At which strain along [1-100] under uniaxial stress does the transverse strain of SiGe (P3m1) come to -0.10 %, to within 0.02 %? This question is addressed through PET-OMat-S+D3(BJ) calculations carried out in UPET. Runs are possible at -1, -0.5, +0.5 and +1 % and at no other settings.

The initial run was made at -0.5 % and produced 0.09 %. It is established that a crystal that is stretched in one direction usually shrinks across it. Given that the value so far is too high, the next setting to examine is +1 %, and its result is -0.20 %. On a straight-line estimate through the last two results, the target lies at about +0.48 %. The next run was therefore made at +0.5 %, the nearest possible setting, and gave -0.10 %. The result is within the tolerance, so no further runs are required.